The aim is to find the biaxial strain in the (001) plane at which Si2N2O (Cmc2_1) has a density of 2.941 g/cm³, to within 0.010 g/cm³. Each run uses LDA in VASP. Runs can be performed at -3, -2, -1 and 0 % and at no other settings.

The search begins at 0 %, which gives 2.813 g/cm³. So far the result is too low. It is known that stretching a crystal usually lowers its density. The search therefore moves to -1 %, which gives 2.864 g/cm³.

The value moved toward the target without reaching it, so the search continues to -2 %. There the result is 2.918 g/cm³. Since the last change fell short of the target, the search goes further, to -3 %. It yields 2.976 g/cm³. No setting meets the tolerance. The target of 2.941 g/cm³ lies between the results for -3 % and -2 %, which are neighbouring settings, but neither result is close enough. The closer is -2 %, with 2.918 g/cm³. A straight line between the two results reaches the target at about -2.4 %.